Among 12 crystals that contain aluminium, one with a minimum direct gap of 3.56 eV, within 0.10 eV, is wanted. The calculations are done with HSE06@PBE in GPAW, candidate by candidate. The structures used here come from an earlier relaxation with PBEsol, not with the method of the present calculations.

The table below lists the mean atomic mass of each candidate, which is already known.

```
candidate    structure  mean atomic mass (u)
AlGa2N3           Imm2                  34.7
Al2In2AsP3        Pmm2                  56.4
AlBAsN             R3m                  31.7
AlAgSe2          I-42d                  73.2
AlIn2As3            Cc                  80.2
AlGa2As3         I-4m2                  65.2
MgHfAl2O6       P4/mmm                  35.3
YAlN2              R3m                  36.0
Al2GaIn3N6        P31m                  46.0
Al2In2As3P          Cm                  67.4
Al2SbAs           C222                  62.7
Al2Ga2SbAs3        R3m                  67.5
```

We can narrow the search with a trend seen in earlier results for crystals that contain aluminium: those with a higher mean atomic mass mostly have a smaller minimum direct gap.

The first candidate is Al2In2AsP3, with a minimum direct gap of 2.09 eV. Since the result is below the target, we look for a lower mean atomic mass. AlGa2N3, at 34.7 u, gives 3.78 eV. Drawing a straight line through the previous two points, the target should be near a mean atomic mass of 37.5 u. The nearest remaining candidate is YAlN2, at 36.0 u, which gives 3.62 eV. With a result this close to 3.56 eV, this crystal is the answer, found after three runs.